Using PET-OMAD-S in UPET, we look for the biaxial strain in the (11-20) plane at which ZnCdTeSe (P3m1) has a mean nearest-neighbour distance of 2.558 Å, give or take 0.001 Å. In this workflow the setting can take the values -1, 0, +1 and +2 % and nothing in between.

The first run, at 0 %, gives 2.571 Å.
The current value is too high. Since stretching a crystal usually moves its atoms apart, the next setting has to lie on the side that corrects this, which is -1 %. It gives 2.559 Å.
With that, the target is reached within the tolerance and the workflow stops.